The question for BaMgBiCl (P4/nmm) is at which pressure its mean nearest-neighbour distance reaches 2.7577 Å, within 0.0030 Å. We answer it with MACE-MPA-0 calculations in MACE 0.3.16. The calculations can only be run at the following settings: 0, 0.5, 1 and 1.5 GPa.

We start at 0 GPa and obtain 2.7673 Å.

As pressure usually brings the atoms closer together, and the present value is too high, the search moves towards 0.5 GPa. With this setting we obtain 2.7506 Å. The settings 0 GPa and 0.5 GPa are neighbours in the available range, and the target of 2.7577 Å lies between their results, yet neither result falls within the tolerance. The closer of the two is 0.5 GPa, with 2.7506 Å. A straight line between the two results reaches the target at about 0.29 GPa.